The work function of films with (110) faces that contain ruthenium: a targeted search

Which of 10 films with (110) faces that contain ruthenium has a work function of 4.817 eV, within 0.020 eV? We answer this by calculating one candidate at a time with PBEsol in the unnamed code. We begin from values obtained in earlier calculations. The mean nearest-neighbour distance of each candidate is shown below.

\begin{tabular}{lrrr}
\hline
candidate & crystal structure & film & mean nearest-neighbour distance (Å) \\
\hline
ZnPdRuPb(110) & P4mm & 9.1 Å & 2.6327 \\
Ti2FeRu(110) & – & 8 Å, Ru at the surface & 2.5238 \\
Al2CoRu(110) & P4/mmm & 10.3 Å & 2.4689 \\
RuOsB4(110) & Pmm2 & 4.9 Å & 1.8657 \\
V3CoRu2(110) & – & 13 Å, Co at the surface & 2.4621 \\
RuSi(110) & CsCl type & 4.1 Å & 2.4572 \\
CoNiRuGe6(110) & Imm2 & 13.1 Å & 2.4039 \\
CoRu(110) & P4/mmm & 10.8 Å & 2.4700 \\
Ru(110) & fcc & 16.0 Å & 2.6008 \\
Ta2CoRu(110) & P4/mmm & 6.4 Å & 2.5944 \\
\hline
\end{tabular}

Previous results for films with (110) faces that contain ruthenium suggest a rule we can use here: a larger mean nearest-neighbour distance mostly comes with a smaller work function. We pick candidates accordingly.

1. Run 1: V3CoRu2(110), which gives 4.350 eV.
2. That is too low, so a crystal with a smaller mean nearest-neighbour distance is next: CoNiRuGe6(110), with a mean nearest-neighbour distance of 2.4039 Å. It gives 4.692 eV.
3. The value falls short of the target. A candidate with a smaller mean nearest-neighbour distance is RuOsB4(110) (1.8657 Å), and its result is 5.422 eV.

After three runs, the search comes to an end without finding the crystal. With a target of 4.817 eV, the results and the guiding rule narrow the mean nearest-neighbour distance to the range from 1.8657 Å to 2.4039 Å. None of the candidates not yet computed lies inside it. The result closest to the target was that of CoNiRuGe6(110), at 4.692 eV.